Adjustment of the band gap of Ge2SeS (P2_1/m) by variation of number of layers

The aim is to find the number of layers at which the band gap of Ge2SeS (P2_1/m) reaches 1.093 eV, within 0.010 eV. This is determined by calculations with rev-vdW-DF2 in VASP. Runs can be carried out at 1, 2, 3 and 4 layers and at no other settings.

The first setting tested was 4 layers, giving 1.040 eV. The first run was made at the extreme end of the available settings, and its result was too low. Only settings on one side therefore remain, and 2 layers was taken next. It gave 1.131 eV. As the results at 2 layers and 4 layers fall on either side of the target, 3 layers was calculated next and gave 1.095 eV. This lies within the tolerance, and the search was completed.

All runs described above are listed in the following table in the order in which they were carried out.

```
layers,band gap (eV)
4,1.040
2,1.131
3,1.095
```